Volume per atom of Al5InP6 (Cm) as a function of share of P replaced by As

At what share of P replaced by As does the volume per atom of Al5InP6 (Cm) reach 23.290 Å³, within 0.090 Å³? Calculations with MACE-MPA-0+D3(BJ) in MACE 0.3.16 answer this. We may pick from 0, 33.3, 50, 83.3 and 100 %. No other setting can be run.

At 33.3 %, the first run gives 21.788 Å³. That is too low. One run does not show which way to go. So a second run follows at 50 %. It gives 22.214 Å³. A straight line through the last two runs reaches the target near 92 %. The closest available setting is 100 %. It gives 23.566 Å³. The linear estimate from the last two runs is 90 %. Nearest to that is 83.3 %, which gives 23.124 Å³. So no available setting works. The neighbours 83.3 % and 100 % bracket 23.290 Å³, but both results fall outside the tolerance. 83.3 % is closest, with 23.124 Å³. A straight line through the two results meets the target at roughly 90 %.